### Screening crystals of space group P2/c by formation energy

We set out to find which of 10 crystals of space group P2/c has a formation energy of -0.5568 eV/atom, within 0.1000 eV/atom, calculating the formation energy with PBEsol in GPAW for one candidate at a time.

Previous calculations provide the volume per atom for all candidates, which are summarised in the table that follows.

```json
[
  {"candidate": "TaAlO4", "volume per atom (Å³)": 10.114},
  {"candidate": "Ti2SiGe3", "volume per atom (Å³)": 15.085},
  {"candidate": "ScTaO4", "volume per atom (Å³)": 11.573},
  {"candidate": "SnPb", "volume per atom (Å³)": 28.853},
  {"candidate": "Ti2TaGe3", "volume per atom (Å³)": 16.253},
  {"candidate": "Ti2Si3Ge", "volume per atom (Å³)": 14.256},
  {"candidate": "NaAuTe4", "volume per atom (Å³)": 30.716},
  {"candidate": "YTaO4", "volume per atom (Å³)": 12.062},
  {"candidate": "AgAuTe4", "volume per atom (Å³)": 26.770},
  {"candidate": "LaTaO4", "volume per atom (Å³)": 13.592}
]
```

For crystals of space group P2/c, previous results indicate that the formation energy tends to be higher where the volume per atom is larger, and the choice of the next candidate followed this trend.

The search opened with LaTaO4, which gave -3.2774 eV/atom.

Since the value lay below the target, the next candidate was AgAuTe4, which has a larger volume per atom of 26.770 Å³, and its calculation returned -0.0707 eV/atom.

That was higher than wanted, so the search continued with Ti2TaGe3, which has a smaller volume per atom at 16.253 Å³. Its result was -0.3185 eV/atom.

With the value above the target, we moved to Ti2SiGe3, whose volume per atom of 15.085 Å³ is smaller, and found -0.5467 eV/atom.

That matches the target of -0.5568 eV/atom, and the search was complete.